Objective: find the biaxial strain in the (100) plane at which the density of CoNiGe2 (Pmc2_1) reaches 8.49 g/cm³ within 0.01 g/cm³. Each run is an r2SCAN calculation in the unnamed plane-wave code. Runs are available only at the following settings: -2, -1, 0, +1 and +2 %.

At +1 %, the calculated value is 8.29 g/cm³. As stretching a crystal usually lowers its density, a value that is too low indicates on which side to continue. The next run uses -1 % and yields 8.41 g/cm³.

A straight line through the two most recent results crosses the target at approximately -2.3 %. Calculated at -2 %: 8.49 g/cm³. This is within the tolerance, and the search ends.